### Screening crystals of space group P4/mmm that contain ruthenium for a target density of states near the Fermi level

Which of these 11 crystals of space group P4/mmm that contain ruthenium has a density of states near the Fermi level of 0.86 states/eV per atom, within 0.03 states/eV per atom? We calculate the density of states near the Fermi level one candidate at a time, using r2SCAN in Quantum ESPRESSO. The crystal structures were relaxed beforehand with PBE. The search starts from the known mean atomic mass of each crystal, listed here.

| candidate | mean atomic mass (u) |
|---|---|
| Cu6PdRuN2 | 61.68 |
| TiNb3Ru4 | 91.36 |
| Sr2TiRuO6 | 42.02 |
| TaNb2Ru3 | 111.66 |
| ZrRu2Mo | 97.33 |
| Mn6PdRuN2 | 56.51 |
| ZrRu2W | 119.30 |
| IrRuSi4 | 67.61 |
| TaRu | 141.01 |
| IrRu | 146.64 |
| NbAlRu2 | 80.51 |

Guide for the choice: among crystals of space group P4/mmm that contain ruthenium, a higher mean atomic mass has mostly come with a higher density of states near the Fermi level in earlier results. The first run is on NbAlRu2. It gives 0.27 states/eV per atom. The result is below target. We move to a higher mean atomic mass and pick IrRu (146.64 u). Result: 0.88 states/eV per atom. This crystal fits the target 0.86 states/eV per atom. The search ends here, after two runs.